This page tracks a search among 12 crystals of three elements. The goal is a volume per atom of 12.394 Å³, give or take 0.500 Å³. Candidates are calculated one by one with MACE-MPA-0+D3(BJ) in MACE 0.3.16. We list the mean atomic mass of each candidate, which is already known.

```
candidate          mean atomic mass (u)
BPO4 (I-4)                         17.6
AlGa3O6 (Cm)                       33.2
CdHgI4 (P-4m2)                    136.8
Sn5Se2S8 (P-3m1)                   67.2
NbVO5 (Pnma)                       32.0
La3Sc2N5 (C2/m)                    57.7
Hf3SnO8 (P-43m)                    65.2
In2Si2O7 (C2/m)                    36.2
LiNbO3 (R-3c)                      29.6
Hf4Se5S3 (Cm)                     100.4
ZrTiO4 (I4_1/amd)                  33.8
SrZrO3 (Imma)                      45.4
```

For crystals of three elements, earlier results link mean atomic mass and volume per atom. A higher mean atomic mass usually means a larger volume per atom. The choice follows that link.

1. First up is La3Sc2N5, with a volume per atom of 15.243 Å³.
2. The result is above the target. The next candidate should have a lower mean atomic mass. We take SrZrO3, whose mean atomic mass is 45.4 u, and get 14.165 Å³.
3. A straight line through the last two points hits the target near a mean atomic mass of 25.2 u. The best remaining match is LiNbO3, at 29.6 u. Its result is 10.910 Å³.
4. A linear estimate from the last two points suggests a mean atomic mass near 36.8 u. The closest remaining crystal is In2Si2O7, at 36.2 u. The result is 12.222 Å³.

This is the crystal the search was after. It took four runs to find it.